## Adjusting the strain along [0001] under uniaxial stress to reach a target uniaxial stress in GaB3Sb2As2 (P3m1)

Here we search for the strain along [0001] under uniaxial stress that gives GaB3Sb2As2 (P3m1) a uniaxial stress of -1.916 GPa, to within 0.400 GPa. The calculations are done with PBEsol, using VASP 6.6.1. We cannot choose any setting we like here. The only ones we can run are -1.6, -0.8, +0.8 and +1.6 %.

To start, we run the calculation at +1.6 %. It gives 3.781 GPa. At this point the result is too high. Here a basic fact helps us: more stretching needs more tensile stress. Following it, we choose -0.8 % for the next run and obtain -2.027 GPa. This is within the tolerance, so we stop. In total the search needed two runs. Interpolation between the calculated points puts the exact value of -1.916 GPa at about -0.754 %.